A strain normal to the plane of 2.413 %, within 0.200 %, is targeted for Sr2ScNbO6 (Amm2) by varying the biaxial strain in the (010) plane. All runs were made in MACE 0.3.16 with MACE-MPA-0. Calculations can be carried out at -3, -1.5, +1.5 and +3 % only.

A first calculation was made at +3 %, giving -1.740 %.

The value so far is too low. Since a crystal that is stretched in a plane usually gets thinner across it, the next run uses -1.5 %, which gives 1.080 %.

A linear estimate from the last two runs puts the target at about -3.6 %. The closest setting available, -3 %, was used and gives 2.327 %.

That lies within the tolerance, and no further runs were needed.